Problem: from 13 crystals with the rock-salt structure, find a crystal with a volume per atom of 26.27 Å³ (tolerance 0.60 Å³). The volume per atom is computed with PBEsol+D4 in VASP for one candidate at a time. The search is guided by the mean atomic mass, which is known for all candidates:

| candidate | mean atomic mass (u) |
|---|---|
| WGe | 128.2 |
| MnS | 43.5 |
| NbSi | 60.5 |
| YSb | 105.3 |
| KF | 29.0 |
| TaN | 97.5 |
| NiO | 37.3 |
| NbC | 52.5 |
| ZrB | 51.0 |
| CaO | 28.0 |
| InP | 72.9 |
| InAs | 94.9 |
| HgTe | 164.1 |

Among crystals with the rock-salt structure, earlier results show a common trend: the higher the mean atomic mass, the larger the volume per atom, in most cases. This trend directs the search.

We start with WGe, which gives 16.36 Å³.

The last value is too low. Choosing a higher mean atomic mass leads to HgTe, with a mean atomic mass of 164.1 u, which gives 26.42 Å³.

This crystal is the one sought, and the search ends.